The aim is to find, among 13 films that contain cadmium, one with a surface energy of 0.91 J/m² ± 0.02 J/m². Candidates are calculated one by one with Stillinger-Weber in LAMMPS. Earlier calculations provide the mean nearest-neighbour distance for all candidates. They are listed here.

| candidate | crystal structure | film | mean nearest-neighbour distance (Å) |
|---|---|---|---|
| Zn4CdTe4S(100) | Imm2 | 8.7 Å | 2.5479 |
| ZnCd2SeS2(010) | Cm | 8.0 Å | 2.4377 |
| Cd5TeSe2S2(100) | Imm2 | 8.6 Å | 2.5840 |
| CdZnS2(11-20) | R3m | 8.0 Å | 2.3860 |
| Zn2Cd2Te3Se(11-20) | R3m | 11.1 Å | 2.6363 |
| Zn2CdS3(110) | Cmc2_1 | 11.7 Å | 2.3767 |
| ZnCd3Se2S2(010) | Cm | 10.4 Å | 2.4696 |
| Cd3Te2Se(010) | Imm2 | 13.8 Å | 2.6889 |
| ZnCd2Se3(100) | I-4m2 | 8.5 Å | 2.5365 |
| Cd3Hg2SeS4(100) | I-4m2 | 8.3 Å | 2.5396 |
| Zn2Cd2HgS5(11-20) | R3m | 8.1 Å | 2.4268 |
| Cd5HgTe3Se3(010) | Cm | 6.7 Å | 2.6673 |
| Zn4CdS5(11-20) | R3m | 7.7 Å | 2.3533 |

For films that contain cadmium, a larger mean nearest-neighbour distance mostly goes with a lower surface energy. The choice of candidate follows this.

The first candidate is Zn4CdTe4S(100). Its surface energy comes out at 0.75 J/m².

The result falls short of the target. We move to ZnCd2SeS2(010), with a smaller mean nearest-neighbour distance of 2.4377 Å, and get 0.92 J/m².

This crystal matches the target. No further candidates are needed.